**Adjusting the change in volume per atom of CdSnSeS (P4/mmm) by varying the pressure**

A search was made for the pressure at which the change in volume per atom of CdSnSeS (P4/mmm) equals -1.7 % to within 0.2 %, using PBE as implemented in Quantum ESPRESSO. Calculations are available only at 1, 2, 3 and 4 GPa, so the search is confined to these settings.

The value obtained at 3 GPa, the starting point, is -4.6 %. To learn how the value responds, a second run at 2 GPa follows the first, too low, result. It gives -3.2 %. The straight line connecting the two latest results crosses the target at about 0.9 GPa, and the nearest available choice, 1 GPa, gives -1.7 %. That result falls within the tolerance, which brought the search to an end.

All runs mentioned in the preceding account are summarized below in their original order.

| pressure (GPa) | change in volume (%) |
|---|---|
| 3 | -4.6 |
| 2 | -3.2 |
| 1 | -1.7 |